The aim is to find the biaxial strain in its plane at which CdPb3O4 (single layer) has a mean nearest-neighbour distance of 2.3099 Å, within 0.0010 Å. The mean nearest-neighbour distance is calculated with rev-vdW-DF2 in VASP. The available settings are restricted to 0, +0.8, +1.6 and +2.4 %.

The search starts at 0 %, which gives 2.3032 Å. +1.6 % is chosen next because the value so far is too low and stretching a crystal usually moves its atoms apart. It gives 2.3181 Å. The last two runs define a straight line that meets the target at about +0.72 %. At +0.8 %, the nearest setting available, the result is 2.3105 Å. The result matches 2.3099 Å within the tolerance. The search ends here.